Problem: which of the 13 crystals that contain titanium has a transverse speed of sound of 3.5 km/s, to within 0.1 km/s? The transverse speed of sound is calculated with PBEsol in VASP, one candidate at a time.

Each candidate's mean atomic mass is already available and is listed here.

| candidate | structure | mean atomic mass (u) |
|---|---|---|
| TiNb2C3 | Immm | 45.0 |
| Ti2AlW | P4/mmm | 76.6 |
| TiPbSeO2 | P4mm | 73.2 |
| LuTi3N4 | Pm-3m | 46.8 |
| TiAl2Ru3 | P-3m1 | 67.5 |
| Sr2TiMnO6 | Fm-3m | 37.4 |
| Ti3MoSi2 | P-3m1 | 49.3 |
| TiNb2B6 | R-3m | 33.2 |
| TiTaAl2 | Pmmm | 70.7 |
| TiRu2 | Cmmm | 83.3 |
| TiTaRh6 | Fm-3m | 105.8 |
| TiPbTeO2 | P4mm | 82.9 |
| TiAlRu2 | Heusler | 69.2 |

For crystals that contain titanium, earlier results show the transverse speed of sound is mostly lower where the mean atomic mass is higher. That points the way. We begin with TiPbSeO2, which gives 2.3 km/s. Too low. We therefore take LuTi3N4, whose mean atomic mass is lower (46.8 u), and obtain 4.9 km/s. A straight line through the last two results puts the target at a mean atomic mass of about 61.0 u. Of those left, TiAl2Ru3 is nearest (67.5 u) and gives 3.7 km/s. The linear estimate for the mean atomic mass is about 71.0 u. The nearest candidate left is TiTaAl2 (70.7 u), giving 3.1 km/s. Since the value falls short of the target, we choose a lower mean atomic mass: TiAlRu2 (69.2 u), which gives 3.5 km/s. The result agrees with the target of 3.5 km/s within the tolerance, so this is the crystal sought.